Using PET-MAD-S 1.6 in UPET, we vary the share of P replaced by Te for AlP (wurtzite) until its lattice parameter c comes to 6.3813 Å, within 0.0040 Å. Runs are possible only at the following settings: 0, 4.17, 6.25 and 12.5 %.

The first run, at 12.5 %, gives 6.4445 Å.

Starting from an extreme setting gave a value that is too high. That leaves settings on one side only, and the next run, with 4.17 %, gives 6.3819 Å. This meets the target of 6.3813 Å within the tolerance, so no further runs are needed. In total the search took two runs.